Searching films that contain phosphorus for a target electron affinity

Here the task is to find, among 11 films that contain phosphorus, a crystal with an electron affinity of 4.26 eV, within 0.04 eV. The electron affinity is calculated in SIESTA 5.4.2 with PBEsol, candidate by candidate. Before these calculations, the structures were relaxed with PBE. Previous calculations provide the band gap for all candidates.

| candidate | crystal structure | film | band gap (eV) |
|---|---|---|---|
| GaP(110) | zinc blende | 3.9 Å | 1.879 |
| Al3B2As3P2(11-20) | R3m | 7.5 Å | 0.812 |
| HgSnPN(11-20) | P3m1 | 7.9 Å | 0.708 |
| Ga3SbAsP(11-20) | P3m1 | 6.2 Å | 0.333 |
| Al5AsP3N(100) | – | 8 Å, N at the surface | 1.215 |
| GaInP2(11-20) | R3m | 8.1 Å | 1.361 |
| AlGa5P6(010) | Cm | 5.8 Å | 0.436 |
| MgGeP2(110) | I-42d | 8.2 Å | 0.964 |
| Ga2In3AsP4(11-20) | R3m | 6.2 Å | 0.584 |
| LiP5(100) | Pna2_1 | 10.5 Å | 0.582 |
| Al2GaIn2P5(010) | Cm | 6.0 Å | 0.577 |

Among films that contain phosphorus, a larger band gap has mostly gone together with a smaller electron affinity in earlier results, and the choice of candidates follows this trend. First, Al2GaIn2P5(010) is calculated. Its electron affinity comes out as 4.83 eV. The result is too high. The next candidate therefore has a larger band gap: Al5AsP3N(100), at 1.215 eV, which gives 3.84 eV. By a linear estimate, a band gap of about 0.944 eV should meet the target. Among the remaining crystals, MgGeP2(110) lies nearest with 0.964 eV. Its result is 4.28 eV. The value matches 4.26 eV within the tolerance, so this is the crystal sought.